I sought the pressure at which the band gap of AlB3N4 (R3m) comes to 0.325 eV with a tolerance of 0.009 eV, running rVV10 calculations in VASP 6.6.1 at several settings. Calculations are available only at the following settings: 0, 0.5, 1 and 1.5 GPa.

A first calculation at 0.5 GPa yields 0.383 eV. That is too high, but from one point alone I cannot tell which direction lowers it. I therefore tried 1 GPa and obtained 0.443 eV. On a linear estimate from the last two runs, the target lies at about 0.02 GPa. The next run was therefore at 0 GPa, which is as close as the settings allow, and it gives 0.321 eV. That is close enough to 0.325 eV, and the search is complete.